### Screening films that contain tungsten to match a target surface energy

Which of 9 films that contain tungsten had a surface energy of 2.5 J/m², within 0.1 J/m²? To find out, we calculated the surface energy of one candidate at a time, using PET-OMAD-S in UPET 0.3.1. The following table shows the mean nearest-neighbour distance for each candidate, taken from earlier calculations.

\begin{tabular}{lrrr}
\hline
candidate & crystal structure & film & mean nearest-neighbour distance (Å) \\
\hline
NbWO4(010) & Cmmm & 14.2 Å & 1.964 \\
W2C(010) & Pbcn & 6.0 Å & 2.072 \\
WMoSi2(10-10) & P-3m1 & 8.1 Å & 2.459 \\
WMoSi4(100) & C2/m & 15.6 Å & 2.561 \\
W2Mo5(001) & C2/m & 15.7 Å & 2.633 \\
WSiGe(100) & I4mm & 6.5 Å & 2.584 \\
TaWMo3(010) & Cm & 6.7 Å & 2.657 \\
TaW3(0001) & R-3m & 5.6 Å & 2.586 \\
WMoN2(11-20) & P3m1 & 5.8 Å & 1.954 \\
\hline
\end{tabular}

Among films that contain tungsten, a larger mean nearest-neighbour distance had mostly gone together with a higher surface energy in earlier results. This pattern helped us decide which candidate to try.

1. As the first candidate we took TaWMo3(010). The result was 3.1 J/m².
2. We were above the target. Following the rule of thumb, we tried WMoSi2(10-10), whose mean nearest-neighbour distance of 2.459 Å is smaller. The result was 2.3 J/m².
3. From a linear estimate through the last two points, the target lay near a mean nearest-neighbour distance of 2.509 Å. The nearest candidate left was WMoSi4(100), with 2.561 Å. Its result was 2.4 J/m².

Since this matched the target of 2.5 J/m² closely enough, we had found the crystal we wanted.